# Picking a crystal from films that contain gallium by its surface energy

This page records a search among 9 films that contain gallium for a surface energy of 0.62 J/m² (tolerance 0.02 J/m²). Calculations were done one by one with PBEsol in VASP.

For each candidate, the mean nearest-neighbour distance from earlier calculations is as follows.

| candidate | crystal structure | film | mean nearest-neighbour distance (Å) |
|---|---|---|---|
| Ga2In3As2P3(11-20) | R3m | 4.1 Å | 2.408 |
| Al3GaSb4(11-20) | R3m | 10.9 Å | 2.651 |
| AlGaInN3(11-20) | P3m1 | 8.1 Å | 1.911 |
| GaIn3Te4(100) | I-42m | 4.1 Å | 2.871 |
| BaGaAg2(11-20) | R-3m | 4.6 Å | 2.804 |
| Al2Ga2InAs5(100) | I-4m2 | 6.1 Å | 2.476 |
| GaInBi2(001) | P-4m2 | 19.2 Å | 3.004 |
| Ga2InP3(010) | Imm2 | 5.9 Å | 2.373 |
| Ga5SbP4(100) | I-4m2 | 3.9 Å | 2.312 |

The choice follows a trend seen earlier among films that contain gallium, where a larger mean nearest-neighbour distance mostly goes with a lower surface energy.

The search starts at Ga2InP3(010), whose surface energy is 0.86 J/m². To bring the value down I chose Al3GaSb4(11-20), with a larger mean nearest-neighbour distance (2.651 Å). It gives 0.61 J/m². This crystal fits the target within the tolerance, and I stopped the search after two runs.